Which of 16 crystals that contain carbon has a mean nearest-neighbour distance of 1.837 Å, within 0.030 Å? The mean nearest-neighbour distance is calculated with PBE+D3(BJ) in VASP 6.6.1, one candidate at a time.

Each candidate's mean atomic mass is known beforehand and given below.

```
candidate	mean atomic mass (u)
Si3GeSnC3 (P3m1)	39.0
VBiC2 (P6_3mc)	71.0
LiH3CO3 (Pna2_1)	8.7
HfSnPbC (Pmm2)	129.1
VPC2 (P6_3mc)	26.5
Si2CO2 (I-4m2)	20.0
Al4C3 (R-3m)	20.6
SnC3 (P-6m2)	38.7
NbBiC2 (P6_3mc)	81.5
LiC12 (P6/mmm)	11.6
NbPC2 (P6_3mc)	37.0
TaBiC2 (P6_3mc)	103.5
Au4C3 (R-3m)	117.7
CuTe2C2N2 (C2/m)	53.0
GeSn3C2 (I-4m2)	75.5
NbBiC2 (P3m1)	81.5
```

In earlier results for crystals that contain carbon, mean atomic masses and mean nearest-neighbour distances mostly rise together, a higher mean atomic mass going with a larger mean nearest-neighbour distance. This guides the choice.

Si3GeSnC3 comes first and yields 1.956 Å. Above the target, so a lower mean atomic mass is needed: VPC2, at 26.5 u, gives 1.828 Å. The result meets 1.837 Å within the tolerance, and this crystal is the one looked for.